For Ga3InSe3S (P3m1), we search for the biaxial strain in the (0001) plane that gives a band gap of 0.69 eV within 0.03 eV. The runs use optB86b-vdW in VASP. Before these calculations, all structures had been relaxed with PBE+D3(BJ). Calculations are available only at -1.6, -0.8, 0, +0.8 and +1.6 %.

The first run, at +0.8 %, gives 0.53 eV. The value lies below the target. A second run, at -0.8 %, gives 0.83 eV and shows the direction. A linear estimate from the last two runs gives about -0.05 %. We run at 0 %, the closest setting, and obtain 0.68 eV. The result lies within the tolerance. The search ends after three runs.